The aim is to find the share of Pb replaced by Ca at which the lattice parameter a of PbI2 (CdI2 type) reaches 4.558 Å, within 0.004 Å. Calculations with PET-MAD-S 1.6+D3(BJ) in UPET are used to answer this. At settings other than 0, 25, 50, 75 and 100 %, no runs could be done.

The first run, at 0 %, gives 4.568 Å. With the first run at the limit of the range and its value too high, only the settings on the far side were left to try. 50 % came next and gave 4.527 Å. With the target between the values at 0 % and 50 %, the next setting is 25 %, which gives 4.558 Å. This meets the target within the tolerance, which ended the search.